Among 10 films that contain scandium, one with an electron affinity of 4.3 eV is sought, within 0.1 eV. The electron affinity comes from LDA runs in GPAW, one candidate after the other. From earlier calculations, the band gap is known for every candidate:

```
candidate,crystal structure,film,band gap (eV)
ScInCu2O4(010),C2/m,4.8 Å,0.742
ScInN2(010),Pmmn,6.8 Å,1.404
ScAlN2(11-20),P-6m2,7.0 Å,1.117
RbScO2(11-20),R-3m,4.8 Å,2.087
Sc2AlN3(001),Cmcm,8.7 Å,0.554
ScTaO4(001),P2/c,5.1 Å,2.813
KScO2(11-20),R-3m,7.9 Å,2.671
Sc2SeS2(100),I-4m2,7.5 Å,0.421
Sc2GeTe3Se(010),Imm2,5.7 Å,0.341
Sc2GeTe2Se2(100),Imm2,5.6 Å,0.482
```

Earlier results for films that contain scandium suggest that a larger band gap usually comes with a smaller electron affinity. The search uses this.

The first candidate is KScO2(11-20), with an electron affinity of 1.4 eV. The last result is too low. A smaller band gap points to Sc2AlN3(001) (0.554 eV), which gives 3.3 eV. The result falls short of the target, so a crystal with a smaller band gap follows. Sc2SeS2(100), with 0.421 eV, gives 5.4 eV. Above the target. Sc2GeTe2Se2(100) has a larger band gap, 0.482 eV, and gives 4.4 eV. The result lies within the tolerance, so this is the crystal being sought.